Crystals that contain aluminium: locating a crystal with a chosen effective hole mass

This search covers 12 crystals that contain aluminium. We seek an effective hole mass of 0.50 mₑ within 0.03 mₑ. Each candidate is calculated in turn with r2SCAN in VASP. Known values of minimum direct gap from earlier calculations:

| candidate | structure | minimum direct gap (eV) |
|---|---|---|
| Sc6AlInN8 | C2/m | 0.993 |
| AlGa2SbAs2 | Pm | 0.597 |
| Y7AlN8 | Cm | 1.873 |
| AlAgS2 | P3m1 | 2.397 |
| NbAlPb2O6 | Amm2 | 1.851 |
| Li3AlGa2O6 | P-31m | 5.652 |
| MgZrAl2O6 | R32 | 4.372 |
| ScAlIn2N4 | R-3m | 2.272 |
| Sc3AlN4 | Imm2 | 2.305 |
| AlGa2SbAs2 | Imm2 | 0.844 |
| Al4As2PN | Cm | 0.398 |
| YScAlN3 | C2/m | 1.550 |

Among crystals that contain aluminium, those with a larger minimum direct gap mostly have a larger effective hole mass, according to earlier results. The search uses this trend.

First, Sc6AlInN8: the effective hole mass is 0.38 mₑ. Since the value is too low, we try YScAlN3. Its minimum direct gap of 1.550 eV is larger. The result is 0.42 mₑ. The last two results suggest, by a linear estimate, a minimum direct gap of about 2.664 eV. AlAgS2 is closest among those left, at 2.397 eV. It yields 0.73 mₑ. By a straight line through the last two points, the target lies near a minimum direct gap of 1.769 eV. We take NbAlPb2O6, with 1.851 eV, and obtain 0.51 mₑ. The tolerance is met. The search is complete after four runs.